Goal: find the biaxial strain in the (001) plane at which SiGe2 (C2/m) has a minimum direct gap of 0.527 eV within 0.010 eV, using PBE calculations in CP2K. Runs are possible only at -0.5, 0, +0.5 and +1 %.

A first calculation at 0 % returns 0.735 eV. One point cannot show which way lowers the value, so a second run is made at +1 %: 0.529 eV. The target of 0.527 eV is met within the tolerance, and the search is complete after two runs.